Adjusting biaxial strain in the (001) plane to reach a target volume per atom in Hf2Ge (I4/mcm)

The question is at which biaxial strain in the (001) plane the volume per atom of Hf2Ge (I4/mcm) reaches 19.626 Å³, within 0.030 Å³. We answer it with SevenNet-l3i5 calculations in SevenNet. Keep in mind that the calculations are available at -0.75, 0, +0.75 and +1.5 % and at no other settings.

At +1.5 %, the result is 19.822 Å³. At this point the result is too high. It is known that stretching a crystal usually gives it more volume. Following that, the next run uses 0 %, and the value there is 19.449 Å³. Fitting a straight line to the last two runs gives about +0.71 %. The nearest available setting, +0.75 %, yields 19.631 Å³. This falls inside the tolerance, so no further runs are needed. In total the search took three runs.